At which strain along [110] under uniaxial stress does HfO2 (P4_2/nmc) reach a mean nearest-neighbour distance of 2.063 Å, within 0.001 Å? We settle this with PET-OMat-S calculations done in UPET. The setup allows runs at -1.6, -0.8, 0, +0.8 and +1.6 % only, and nothing in between.

The first run, at 0 %, gives 2.060 Å. Our current value was too low. Physics helps here: stretching a crystal usually moves its atoms apart. That fixes the side of the next setting, +1.6 %, and the run there gave 2.066 Å. A straight line through the last two runs reaches the target at about +0.80 %. The nearest setting available is +0.8 %, and it gives 2.063 Å. The value is within the tolerance, and we stopped the search at this point, after three runs in total.